Progress report: searching crystals that contain chlorine for a given minimum direct gap

The task is to find, among 14 crystals that contain chlorine, a crystal whose minimum direct gap is 2.712 eV to within 0.100 eV. Each candidate is calculated separately using GPAW with PBEsol+D3(BJ). I did not relax the structures in this step. They come from an earlier relaxation with PBE+D3(BJ).

The mean atomic mass of each candidate is already known and is listed below.

```
candidate           mean atomic mass (u)
CaCdCl4 (C2/m)                     49.05
Li4I3Cl (P3m1)                     55.49
Bi2BrClO2 (P2_1/m)                 94.22
Cd2Hg2I5Cl3 (Pmm2)                113.90
SbAsI3Cl3 (P3)                     85.47
AlCuBr2Cl2 (Cm)                    53.54
CaMgCd2Cl8 (P2/m)                  47.73
Cd2HgCl6 (C2/m)                    70.90
Mg2ZnCl6 (C2/m)                    36.30
BiTeCl (P6_3mc)                   124.01
BiSbI3Cl3 (P3)                    102.22
Au2BrCl (I4_1md)                  127.32
AlCl3 (C2/m)                       33.33
Mg2CdCl6 (C2/m)                    41.52
```

I used a trend from earlier results for crystals that contain chlorine. Those with a higher mean atomic mass mostly have a smaller minimum direct gap.

First I calculated Au2BrCl, and the minimum direct gap is 1.726 eV. The value is below the target. I therefore chose BiSbI3Cl3, with its lower mean atomic mass of 102.22 u, and got 2.123 eV. A straight line through the last two results puts the target at a mean atomic mass of about 64.98 u. Of the remaining candidates, Cd2HgCl6 comes nearest (70.90 u), and it gives 2.701 eV. I therefore ended the search here, since this is the crystal I set out to find.